The target is a volume per atom of 33.3 Å³ for CsPbCl3 (cubic perovskite), with a tolerance of 0.1 Å³, and the setting to be varied is the biaxial strain in the plane normal to [001]. The calculations are done with LDA in the unnamed code. Only the settings -3, -2.4, -1.8, -1.2, -0.6 and 0 % are available for the runs.

Starting at -2.4 %, the calculation returns 32.3 Å³.

So far the value is too low. Since stretching a crystal usually gives it more volume, the next setting should lie on the side that corrects this, and -0.6 % was chosen. It gave 33.3 Å³. With this result the target of 33.3 Å³ is met within the tolerance, and the search ends.